# Screening crystals that contain oxygen by density

A density of 4.17 g/cm³ is wanted, within 0.30 g/cm³. The candidates are 14 crystals that contain oxygen. Each is calculated in turn, with PW91 in VASP. The mean atomic mass is already known for each candidate. It is listed below.

\begin{tabular}{lrr}
\hline
candidate & structure & mean atomic mass (u) \\
\hline
BPO4 & I-4 & 17.63 \\
PbO2 & P4\_2/mnm & 79.73 \\
Al2O3 & R-3c & 20.39 \\
HfO2 & rutile & 70.16 \\
Cu2O & Pn-3m & 47.70 \\
Li3BrO & Pm-3m & 23.34 \\
CdO & rock salt & 64.20 \\
Eu2O3 & P-3m1 & 70.38 \\
CoO & WC type & 37.47 \\
HfO2 & P2\_1/c & 70.16 \\
MgO2 & Pa-3 & 18.77 \\
TiO & P4/mmm & 31.93 \\
TiO2 & P4\_2/mnm & 26.62 \\
SiO2 & P6\_422 & 20.03 \\
\hline
\end{tabular}

It has been found for crystals that contain oxygen that, where the mean atomic mass is higher, the density is mostly higher as well. This guides the search.

The first choice is MgO2, with a result of 3.22 g/cm³. Too low a value is found. Next comes TiO2, whose mean atomic mass is higher, at 26.62 u. The result is 4.16 g/cm³. The search ends with TiO2. Its result, 4.16 g/cm³, meets the target of 4.17 g/cm³. The total is two runs.